For AlGa4P5 (Imm2), the band gap is to be brought to 2.18 eV within 0.01 eV by choosing the biaxial strain in the (010) plane. Runs use HSE06@PBE in GPAW 26.7.0. The structures used here were relaxed in advance at the PBE level. The available settings are -1.5, -1, -0.5 and 0 %, and no others.

First run at -1.5 %: the result is 2.09 eV.

Since the first run sat at the edge of the available settings and its value was too low, the remaining settings all lie on one side. Of these, -0.5 % is tried next and gives 2.28 eV.

A straight line through the two latest points meets the target at roughly -1.03 %. Next is -1 %, the nearest available, giving 2.19 eV.

This is close enough, and the search ends.